# K3Nb2BiO9 (P4mm): finding the right biaxial strain in the (001) plane for a target mean nearest-neighbour distance

Take K3Nb2BiO9 (P4mm). Which biaxial strain in the (001) plane gives it a mean nearest-neighbour distance of 2.202 Å, to within 0.002 Å? We'll find out by running PET-OMAD-S in UPET. Runs are possible at 0, +1.2, +2.4 and +3.6 %. That's the full list.

At +2.4 %, the result is 2.190 Å. That's our starting point.

Right now we are too low. Here is the physics: stretching a crystal usually moves its atoms apart. That points to +3.6 %. The result is 2.201 Å. This one is within the tolerance. So we are finished. It took two runs.